Calculations with MACE-MPA-0 in MACE determine at which strain along [0001] under uniaxial stress the mean nearest-neighbour distance of TiSiC2 (P3m1) comes to 1.9452 Å within 0.0009 Å. The available settings are limited to -3, -2, -1 and 0 %.

A first run at 0 % gives a value of 1.9630 Å. The current value is too high. Since stretching a crystal usually moves its atoms apart, the next run uses -1 % and gives 1.9583 Å. From a straight line through the two most recent runs, the target lies at roughly -3.8 %. At -3 %, the closest available setting, we find 1.9454 Å. This value is within the tolerance, which ends the search.